## Which share of Ir replaced by Ag gives ScIr (CsCl type) the required volume per atom

PBEsol calculations in VASP locate the share of Ir replaced by Ag that gives ScIr (CsCl type) a volume per atom of 17.20 Å³, within 0.20 Å³. The setup permits calculations at 0, 33.3, 66.7 and 100 % and at no other settings.

The search begins at 100 %, which gives 19.37 Å³. The search opens at the extreme end of the range, and the result there is too high. That leaves settings on one side only. We run 33.3 % next and obtain 17.10 Å³. This meets the target: 33.3 % gives 17.10 Å³, after two runs.